One at a time, 8 crystals of space group Pm are examined with PBEsol in Quantum ESPRESSO to find a crystal whose formation energy comes to -0.9112 eV/atom, within 0.0300 eV/atom.

Earlier calculations provide the volume per atom of each candidate, as listed below.

| candidate | volume per atom (Å³) |
|---|---|
| SiGe | 21.270 |
| ZrSi2N4 | 12.123 |
| Mn4S5O3 | 14.146 |
| K2TaNbO6 | 12.722 |
| YAlGa2P4 | 22.616 |
| ScAlGaInN4 | 12.801 |
| Cd5HgS6 | 24.926 |
| Ti4NbRuC3N3 | 9.873 |

In crystals of space group Pm, as earlier calculations show, a larger volume per atom mostly coincides with a higher formation energy. The search takes this tendency as its guide.

The first candidate is SiGe, whose formation energy comes out as 0.0159 eV/atom. Since the value is too high, the next candidate should have a smaller volume per atom. Mn4S5O3, with 14.146 Å³, gives -0.9031 eV/atom. The result identifies this crystal as the one sought, which concludes the search.